We look for the share of O replaced by S at which the formation energy of ZrHfN2O (Cm) reaches −2.23 eV/atom within 0.03 eV/atom, and answer this with r2SCAN calculations in VASP 6.6.1. The available settings are 0, 33.3, 66.7 and 100 %, and no others.

The search begins at 66.7 %, where the result is −2.04 eV/atom. The value is too high. With only one run we cannot tell the direction, so we try 33.3 % as well and obtain −2.21 eV/atom. The result meets the target within the tolerance, and the search stops after two runs.